## AlGa5As5P (P3m1): finding the strain along [1-100] under uniaxial stress that gives a chosen band gap

For AlGa5As5P (P3m1), the band gap depends on the strain along [1-100] under uniaxial stress. Runs with PBE in VASP are used to find where it equals 0.400 eV, within 0.008 eV. The available runs are limited to 0, +0.5, +1 and +1.5 %.

A first calculation at +0.5 % gives 0.452 eV.

The result lies above the target. A single run cannot reveal the trend, so the next run is at 0 %. The value there is 0.488 eV.

A straight line through the last two runs reaches the target at about +1.22 %. The nearest available setting is +1 %, and it gives 0.414 eV.

The direction was right, but the step was too short. At +1.5 %, further along, the value is 0.376 eV.

The search therefore finds no suitable setting. The target of 0.400 eV lies between the results of the adjacent settings +1 % and +1.5 %. Both lie outside the tolerance. The closer one is +1 %, which yields 0.414 eV. Interpolating linearly between the two gives about +1.18 %.